This section describes a search among 12 crystals of three elements for one whose density equals 5.229 g/cm³, within 0.300 g/cm³. Each candidate is calculated individually with PBEsol in SIESTA.

The mean atomic mass is already known for each candidate and is listed in the following table.

| candidate | mean atomic mass (u) |
|---|---|
| MgTiPt2 (P4/mmm) | 115.6 |
| TiTaO4 (Cmmm) | 48.8 |
| YInAu2 (Heusler) | 149.4 |
| ZnCuF4 (Cmmm) | 34.2 |
| Zr3N2O3 (Cmcm) | 43.7 |
| Hf3SnO8 (P4/mmm) | 65.2 |
| MgVO3 (cubic perovskite) | 24.6 |
| Lu2Pd2Si (P4/mbm) | 118.2 |
| TiNbC (P3m1) | 50.9 |
| Mg3SbAs (Pmm2) | 53.9 |
| Y2InN3 (Immm) | 55.8 |
| Ag2WO4 (spinel) | 66.2 |

Among crystals of three elements, a higher mean atomic mass has mostly been found together with a higher density in earlier results, and the search is directed accordingly. Starting with MgTiPt2, the result obtained is 12.598 g/cm³. Being above the target, this result points to a crystal with a lower mean atomic mass. MgVO3, whose mean atomic mass is 24.6 u, gives 3.970 g/cm³. From the last two results, a linear estimate indicates a mean atomic mass of approximately 37.9 u. The next candidate is therefore ZnCuF4 (34.2 u), with the result 4.941 g/cm³. This is the crystal that was sought, and the search concludes here.